Aim: find the strain along [0001] under uniaxial stress at which MgSiO3 (R3c) has a density of 3.939 g/cm³, within 0.008 g/cm³. Method: PBE, run in VASP 6.6.1. Runs are possible only at -3, -1.5, 0, +1.5 and +3 %.

At 0 %, the first calculation gives 3.863 g/cm³. So far the result is too low. It is known that stretching a crystal usually lowers its density. The search therefore moves to -1.5 %, which gives 3.901 g/cm³. Drawing a straight line through the last two results puts the target near -3.0 %. At -3 %, the nearest available, the value is 3.939 g/cm³. This is close enough, and the search ends.